## Finding the biaxial strain in the (001) plane that gives FeNiPdPt (Pmmm) a target mean nearest-neighbour distance

Calculations with PBE in VASP 6.6.1 are used to find out at which biaxial strain in the (001) plane the mean nearest-neighbour distance of FeNiPdPt (Pmmm) equals 2.62 Å, to within 0.01 Å. Calculations are possible at -3.6, -2.4, -1.2 and 0 %. Settings in between these values are not covered.

Starting at 0 %, the calculation returns 2.66 Å.

A result that is too high can be corrected with a known relation, namely that stretching a crystal usually moves its atoms apart. Following it, the search continues at -1.2 %, which gives 2.63 Å.

The search is complete after two runs, because this value is within the tolerance.